### Finding the share of S replaced by Se that gives MgS (rock salt) a chosen maximum zone-centre vibration frequency

The task: find the share of S replaced by Se at which MgS (rock salt) has a maximum zone-centre vibration frequency of 225.87 cm⁻¹, within 4.00 cm⁻¹. We calculate with PET-OMat-S in UPET. We treat the settings as a discrete list: 0, 50, 75 and 100 %. A run at any value outside this list is not possible.

We begin at 0 %, which gives 294.87 cm⁻¹.

Our first choice is the setting at one end of the range, and the result is too high. Only one side is left to search. We continue with 50 %, which gives 252.40 cm⁻¹.

The last two runs, joined by a straight line, put the target at about 81 %. We take 75 % as the nearest setting and find 228.45 cm⁻¹.

With this value inside the tolerance, the search is complete after three runs.